Adjusting the biaxial strain in the (0001) plane to set the in-plane stress of Ru (hcp)

Calculations with PBEsol in GPAW 26.7.0 were made to find at which biaxial strain in the (0001) plane the in-plane stress of Ru (hcp) would come to -3.6 GPa, with a tolerance of 0.7 GPa. Only the settings -1, -0.5, +0.5 and +1 % were open to calculation.

The first run, at +1 %, gave 6.7 GPa. The current result was too high. As more stretching needs more tensile stress, the setting was moved to -0.5 %, where the value came out at -3.7 GPa. Since the value was within the tolerance, the search concluded, having required two runs in all.